# Screening crystals that contain phosphorus for a set value of minimum direct gap

The goal is a crystal with a minimum direct gap of 1.480 eV, within 0.060 eV, from among 10 crystals that contain phosphorus. Each candidate is computed separately using r2SCAN+D3(BJ) in GPAW 26.7.0. The geometries come from an earlier relaxation with r2SCAN. For all candidates, the mean atomic mass is known in advance. The values are as follows.

```
candidate    structure  mean atomic mass (u)
Ga6AsP5             Cm                  54.0
Al2Ga4As3P3       P3m1                  54.2
BaP              P-6m2                  84.2
Al2InAsP2        I-4m2                  50.9
Ga3AsP2           P3m1                  57.7
AlGa2P3           P3m1                  43.2
Al2InAsP2           Cm                  50.9
In5As2P3            C2                  81.7
GaIn2SbP2         P3m1                  80.5
Ga2AsP           P-4m2                  61.3
```

Among crystals that contain phosphorus, a higher mean atomic mass has mostly gone with a smaller minimum direct gap in earlier results. The choice of candidates follows this.

1. For the first candidate, Al2InAsP2 (Cm), the calculated minimum direct gap is 2.022 eV.
2. The result exceeds the target. The next candidate should have a higher mean atomic mass, and Ga2AsP, at 61.3 u, is chosen. It yields 1.606 eV.
3. To bring the value down, a candidate with a higher mean atomic mass is taken: GaIn2SbP2, at 80.5 u. The result is 0.427 eV.

The search ends without a match. From the results so far and the rule guiding the search, the wanted crystal should have a mean atomic mass between 61.3 u and 80.5 u. None of the untried candidates falls in that interval. The closest result was that of Ga2AsP, at 1.606 eV.